**Finding the pressure at which GaTlTeSe (P4mm) reaches a chosen Fermi velocity**

This part asks at which pressure the Fermi velocity of GaTlTeSe (P4mm) comes to 8.957 ×10⁵ m/s, with a tolerance of 0.100 ×10⁵ m/s. To answer this, calculations were run with PBEsol in GPAW. It should be kept in mind that runs are possible only at 0, 4, 6 and 8 GPa.

The value at 6 GPa, the first setting tried, is 8.708 ×10⁵ m/s.

So far the value is too low, and one run cannot tell which way to go. The second run, at 8 GPa, gives 8.995 ×10⁵ m/s.

This result is close enough to the target of 8.957 ×10⁵ m/s, and the search stops after two runs.

Interpolation between the runs gives about 7.74 GPa as the setting for exactly 8.957 ×10⁵ m/s.